We ask at which biaxial strain in the (0001) plane the minimum direct gap of AlInP2 (P3m1) reaches 1.40 eV, within 0.02 eV, and answer this with PBEsol calculations in Quantum ESPRESSO. Runs are available at -4.5, -3, -1.5 and 0 % and at no other settings.

A first run at 0 % returns 1.54 eV. Because the first run was already at a limit of the range and came out too high, the remaining choices all fall on one side. −1.5 % was next in line and produced 1.51 eV.

We are closer now but not there yet, so we went on to −4.5 % and found 1.19 eV. A straight line through the last two runs reaches the target at about −2.5 %. The nearest available setting is −3 %, which gives 1.39 eV. This meets the target of 1.40 eV within the tolerance, which concludes the search.